Question for this entry: at which biaxial strain in the (0001) plane does the band gap of BN (P6_3/mmc) come to 4.82 eV (within 0.02 eV)? I answer it with HSE06@PBE runs in GPAW. All geometries come from an earlier relaxation with r2SCAN+rVV10. The settings open to me are -4.5, -3, -1.5 and 0 %, and nothing else.

First setting tried: -4.5 %. Result: 5.18 eV.

My starting point was already at the end of the range, and the result there was too high. That leaves only one direction to go, so the next run was -1.5 %, which gave 4.94 eV.

Drawing a straight line through the last two points puts the target near 0.0 %. At 0 %, the nearest available, the result is 4.81 eV.

This is within tolerance, so the search ends after three runs.